We look for the biaxial strain in its plane that brings the electron affinity of Cu2WS4 (single layer) to 4.14 eV, within 0.01 eV, using r2SCAN calculations in VASP 6.6.1. Each candidate setting must come from this list: 0, +1, +2 and +4 %.

At 0 %, the calculation returns 4.10 eV. No setting lies past the first one, and that first run gives a value that is too low. The search therefore turns to the remaining side and tries +1 %, which produces 4.14 eV. This result lies close enough to the target of 4.14 eV, and the search ends after two runs.